## Selecting from films that contain oxygen on the basis of ionisation energy

One at a time, 16 films that contain oxygen are calculated with PBEsol in VASP 6.6.1 until one shows an ionisation energy of 7.77 eV, within 0.07 eV.

The band gap of each candidate is known from earlier calculations and is listed below.

\begin{tabular}{lrrr}
\hline
candidate & crystal structure & film & band gap (eV) \\
\hline
Ag2O3(010) & Fdd2 & 12.8 Å & 0.2 \\
Hf3Ti2O10(100) & – & 9 Å, Ti at the surface & 1.5 \\
ZnGeO3(11-20) & R-3 & 5.0 Å & 2.1 \\
Hf3Si2O10(001) & – & 8 Å, Si at the surface & 3.4 \\
CeO2(111) & fluorite & 6.2 Å & 1.9 \\
MgSiO3(100) & – & 12 Å, O at the surface & 4.5 \\
Ba2YTaO6(110) & Fm-3m & 6.0 Å & 2.3 \\
SiGeN2O(001) & P2\_1 & 14.4 Å & 2.8 \\
AlCoO3(0001) & R-3 & 17.1 Å & 0.7 \\
ScZnInO4(11-20) & R3m & 3.4 Å & 2.4 \\
V2CuO6(100) & P-1 & 3.5 Å & 0.5 \\
MgV2O6(110) & C2/m & 9.8 Å & 2.5 \\
LaSbO4(100) & Pbcn & 8.1 Å & 2.5 \\
LuVO4(001) & I4\_1/a & 11.0 Å & 2.5 \\
LiTaO3(100) & Cmcm & 9.9 Å & 3.4 \\
TiO2(100) & Pbcn & 9.1 Å & 2.4 \\
\hline
\end{tabular}

Earlier results for films that contain oxygen show that those with a larger band gap mostly have a higher ionisation energy, which guides the choice among these candidates.

1. The search starts with CeO2(111), which gives 6.26 eV.
2. Since the result is too low, the next candidate has a larger band gap. This is MgSiO3(100), at 4.5 eV, and it gives 7.75 eV.

The crystal thus meets the target within the tolerance, and the search ended.